Setting the minimum direct gap of KScTi2O6 (I-42m) by variation of pressure

Target: minimum direct gap of KScTi2O6 (I-42m) equal to 2.03 eV, within 0.01 eV. The pressure needed is found from PBEsol calculations in VASP 6.6.1. Only the settings 0, 3, 6 and 12 GPa are available for calculation.

The search begins at 3 GPa, which gives 2.08 eV.

Above target. To learn the direction, 12 GPa is tried next: 2.20 eV.

The last two runs, joined by a straight line, put the target near -0.8 GPa. At 0 GPa, the nearest available setting, 2.03 eV is obtained.

Result accepted: 0 GPa gives 2.03 eV, after three runs in all.

All runs described above are listed below in the order in which they were carried out.

| pressure (GPa) | minimum direct gap (eV) |
|---|---|
| 3 | 2.08 |
| 12 | 2.20 |
| 0 | 2.03 |